Finding a crystal with a chosen band gap among crystals that contain indium

Which of 11 crystals that contain indium has a band gap of 1.8 eV, to within 0.1 eV? We calculate the band gap for one candidate at a time, using PBE in FLEUR. Before these calculations, the structures were relaxed with LDA, a different method.

Each candidate is listed below together with its mean atomic mass, which is known beforehand.

| candidate | structure | mean atomic mass (u) |
|---|---|---|
| Y3In5N8 | Cmm2 | 59.55 |
| CeInPt | P-62m | 150.01 |
| Al2InP3 | P3m1 | 43.62 |
| In2O | Pn-3m | 81.88 |
| Al2InSb3 | P3m1 | 89.01 |
| ScAlInN3 | P3m1 | 38.13 |
| In2AsP | Pmn2_1 | 83.88 |
| Al2InAs3 | P3m1 | 65.59 |
| In2SbP | Cm | 95.59 |
| AlInO3 | R32 | 37.96 |
| In2AgSn | Cmmm | 114.05 |

For crystals that contain indium, earlier results indicate that mean atomic mass and band gap mostly run against each other. A higher mean atomic mass tends to mean a smaller value of band gap, and we let this steer the search.

1. Beginning with Y3In5N8, we find 1.2 eV.
2. This is too low, so we turn to a crystal with a lower mean atomic mass: AlInO3, whose mean atomic mass is 37.96 u. It gives 2.8 eV.
3. Joining the last two results by a straight line, we expect the target near a mean atomic mass of 51.45 u. The closest remaining candidate is Al2InP3, at 43.62 u, which yields 1.3 eV.
4. We are below the target and therefore move to a lower mean atomic mass. For ScAlInN3, at 38.13 u, we find 1.7 eV.

With this result the search ends, since the crystal matches the target of 1.8 eV.